This section searches 9 crystals of two elements for one whose longitudinal speed of sound equals 5.225 km/s, allowing a deviation of 0.070 km/s. Each candidate is calculated separately in UPET 0.3.1 with PET-OMat-S.

The following table lists the volume per atom of the candidates, taken from earlier calculations.

| candidate | structure | volume per atom (Å³) |
|---|---|---|
| Ni7Si4 | P-6m2 | 11.486 |
| Ni3Pd | P6_3/mmc | 12.024 |
| Mn4C | Pm-3m | 10.777 |
| Cu6Pt | R-3m | 12.568 |
| CoNi3 | R-3m | 10.771 |
| NiCu3 | Cu3Au type | 11.483 |
| MgPb3 | P-6m2 | 29.897 |
| PtP2 | C2/c | 17.147 |
| Al3Rh | R-3m | 15.444 |

For crystals of two elements, previous results suggest that the volume per atom and the longitudinal speed of sound tend to move in opposite directions: those with a larger volume per atom mostly have a lower longitudinal speed of sound. This serves as a guide in the present search. As the first candidate, Cu6Pt is calculated, yielding a longitudinal speed of sound of 4.602 km/s. This value is too low, so a crystal with a smaller volume per atom is considered next: CoNi3, whose volume per atom is 10.771 Å³. It gives 6.009 km/s. Linear estimation from the two latest results indicates a volume per atom of about 11.772 Å³. Of those remaining, Ni3Pd (12.024 Å³) is the nearest, and it gives 5.230 km/s. As this value is within the tolerance of the target, the search is concluded, and this crystal is the one sought.